### Finding the pressure that gives LaGa2Ni (Cmmm) the lattice parameter c we want

Suppose we want the lattice parameter c of LaGa2Ni (Cmmm) to be 4.1318 Å, give or take 0.0080 Å. What pressure is needed? Calculations with PBEsol, using VASP 6.6.1, will tell us. You cannot pick any setting you like, though. A run can be carried out at 0, 3, 6 and 12 GPa only.

We begin at 0 GPa, which gives 4.1827 Å. With the value currently too high, we can use the fact that pressure usually shortens the lattice parameters. This points us to 3 GPa, which gives 4.1330 Å. This lies within the tolerance, so the search is finished after two runs.